**Screening of crystals of two elements by effective electron mass**

Goal: find among 11 crystals of two elements one with an effective electron mass of 0.807 mₑ within 0.030 mₑ. Candidates are calculated one after another using r2SCAN in VASP. Geometry relaxation was done separately, using PBEsol. For each candidate, the minimum direct gap is already known from earlier calculations. The values are:

| candidate | minimum direct gap (eV) |
|---|---|
| ZnS (wurtzite) | 2.9 |
| HfO2 (P2_1/c) | 4.6 |
| Ta2S5 (Pmmn) | 1.4 |
| SiO2 (Ima2) | 6.7 |
| Sn3N4 (P31c) | 0.7 |
| Si3Ge5 (P-43m) | 0.7 |
| In2O3 (Pbcn) | 1.6 |
| WS3 (P2_1/c) | 1.1 |
| Ga2O3 (R-3c) | 3.7 |
| ZrO2 (P4_2/nmc) | 4.7 |
| ZnSe (wurtzite) | 2.0 |

Guide for this search: among crystals of two elements, those with a larger minimum direct gap mostly have a larger effective electron mass. This comes from earlier results.

Ga2O3 is calculated first. It gives 0.248 mₑ.

The result is below the target. ZrO2 has a larger minimum direct gap (4.7 eV) and is tried next. It gives 0.814 mₑ.

This is the crystal the search was for. The search ends.